Screening crystals of three elements by band gap

Which of 15 crystals of three elements reaches a band gap of 1.81 eV, within 0.20 eV, is settled by calculation. With HSE06@PBE in GPAW, the candidates are treated one at a time. All crystal structures were first relaxed with a different method, namely PBEsol, and then used in these calculations. The mean atomic mass is already known for all candidates. It is listed in the following table.

```
candidate  structure  mean atomic mass (u)
ZrHfSe4         Pmmn                  97.6
Sn2As2O7      P2_1/c                  45.4
NaBiS2          Cccm                  74.0
Ge3N2O3       Cmc2_1                  36.7
CsLiF2        P4/mmm                  44.5
GaAlP2         I-42d                  39.7
Na3ClO         Pm-3m                  24.1
Si3GeSn2       I-4m2                  65.7
NaLi3Br4       Pm-3m                  45.4
BaGeO3          R-3m                  51.6
Pb2TeS5         C2/c                  87.8
Hg6Si2O7        C2/m                  91.4
Rb2Pt3S4        Fmmm                  98.3
HfSnSe4          I-4                 102.2
Cs2GeF6        Fm-3m                  50.3
```

For crystals of three elements, previous results indicate that the mean atomic mass and the band gap tend to move in opposite directions, those with a higher mean atomic mass mostly having a smaller band gap. We use this to pick candidates.

For Rb2Pt3S4, the first candidate, the calculation gives a band gap of 2.40 eV. Too high. Following the rule of thumb, we choose HfSnSe4, whose mean atomic mass of 102.2 u is higher, and find 1.68 eV. Its result lies within the tolerance of the target, so this is the crystal sought, found after two runs.